Out of 14 crystals of space group R-3m, we want the one with an elastic constant C33 of 336.2 GPa, within 10.0 GPa. Candidates are calculated in turn with MACE-MPA-0, using MACE. Earlier calculations give the volume per atom of each candidate. The table below lists them.

```
candidate   volume per atom (Å³)
Li7AgO4                    13.49
Ti2Co3Ir3                  13.35
Sc2AsSe                    20.65
ScMnIn2Ni4                 14.78
Y4GaAgHg2                  24.77
TiAl3Co3W                  13.17
Zr2HfSiO8                  10.42
NiAgPt2                    15.00
V4MoN5                      8.91
Sc3Zn2InO8                 12.49
Ge5SnN8                    10.83
Cu5Pt                      15.60
Co2Cu3                     11.50
Sc5PN4                     12.70
```

Earlier results for crystals of space group R-3m show that those with a larger volume per atom mostly have a lower elastic constant C33. We use this to choose the next candidate. First up is Cu5Pt, which gives 95.1 GPa. Too low, which points to a smaller volume per atom. V4MoN5, at 8.91 Å³, gives 339.7 GPa. That matches the target 336.2 GPa within the tolerance, so this is the crystal we wanted.